Which of 14 crystals of space group P3m1 has an elastic constant C12 of 43.9 GPa, within 1.0 GPa? The elastic constant C12 is calculated with PBE+D3(BJ) in the unnamed code, one candidate at a time. The table lists the volume per atom of each candidate from earlier calculations.

```
candidate,volume per atom (Å³)
ZrSnSe2S2,23.78
Sn2Se3S,24.80
Nb2SeS3,19.41
Ti2SeS3,18.65
Ti3SeS5,18.41
In8Se5S3,28.13
Ge2SeS3,20.09
TiAsCl,20.46
Hf4SeS7,22.04
Nb2Mo2TeSe7,20.97
Nb2W2Se7S,20.17
Mo2Te3Se,22.98
Al4Te2SeS,26.57
AlGaTe2,30.14
```

Among crystals of space group P3m1, a larger volume per atom has mostly gone with a lower elastic constant C12 in earlier results. The search uses this to pick the next candidate. For Mo2Te3Se, the first candidate, the elastic constant C12 comes out as 32.0 GPa. With the value too low, the next candidate is Nb2SeS3, with a smaller volume per atom (19.41 Å³). It yields 60.5 GPa. A straight line through the last two points suggests a volume per atom of about 21.49 Å³, so Nb2Mo2TeSe7, with 20.97 Å³, is next. It gives 43.3 GPa. The crystal matches the target of 43.9 GPa. The search ends after three runs.